Among 8 crystals of space group R3m, one is sought whose maximum zone-centre phonon frequency without LO shift equals 465.8 cm⁻¹ to within 20.0 cm⁻¹. Candidates are calculated one by one with PET-MAD-S 1.6 in UPET. The bulk modulus of each candidate is known from earlier calculations and is listed below.

```
candidate    bulk modulus (GPa)
Hf2Si3C5                 173.29
CdPbP2                    53.67
Zn5Te4S                   50.75
Zn5TeSe2S2                62.23
Zn4CdSeS4                 67.57
Ge5Pb3                    36.84
Al4P3N                    96.70
MgPb3Te2Se2               43.16
```

The choice is guided by earlier results for crystals of space group R3m. In these, a higher bulk modulus mostly accompanies a higher maximum zone-centre phonon frequency without LO shift. The first candidate is Al4P3N. Its maximum zone-centre phonon frequency without LO shift comes out as 705.8 cm⁻¹. Since the value is too high, the search moves to a lower bulk modulus. Zn5Te4S, with 50.75 GPa, gives 304.2 cm⁻¹. A straight line through the last two results puts the target at a bulk modulus of about 69.24 GPa. Of the remaining candidates, Zn4CdSeS4 is nearest, with 67.57 GPa. It gives 340.9 cm⁻¹. No crystal was found. The bulk modulus sought lies between 67.57 GPa and 96.70 GPa, according to the results obtained and the rule that directed the search. There is no untried candidate within these bounds. Of the crystals computed in three runs, Zn4CdSeS4 came closest, with 340.9 cm⁻¹.